The question is which thickness of a film with (11-20) faces brings the work function of NbS (WC type) to 4.017 eV, within 0.003 eV. Calculations with WC in Quantum ESPRESSO answer it. The structures were relaxed beforehand with r2SCAN. The set of possible settings is limited to 4.9, 6.5, 8.2 and 9.8 Å.

The first run, at 8.2 Å, gives 4.083 eV.
The value exceeds the target. One run cannot show which way to go. A second run at 9.8 Å gives 4.162 eV.
The result moved away from the target. So the search turns to 6.5 Å, on the opposite side. The result is 4.019 eV.
The value falls inside the tolerance. The search took three runs in all.